At which pressure does the minimum direct gap of H4C9N2O (C2/m) come to 1.273 eV, within 0.010 eV? The question was answered with rVV10 calculations carried out in the unnamed code. Runs are available at 0, 1, 2 and 4 GPa and at no other settings, which means the setting in question can only be one of these.

The search begins at 0 GPa, where the result is 1.469 eV. With the first run placed at an extreme setting and its result too high, the remaining choices all lay on one side of it. The search therefore continued with 1 GPa, and the result there was 1.401 eV. Drawing a straight line through the two most recent points puts the target at roughly 2.9 GPa, and the run at 2 GPa, the nearest available setting, yields 1.351 eV. A straight line through the last two runs reaches the target at about 3.6 GPa, so the nearest available setting, 4 GPa, is taken next and gives 1.276 eV. Since the value is within the tolerance, the search ends at this run, having used four runs in total.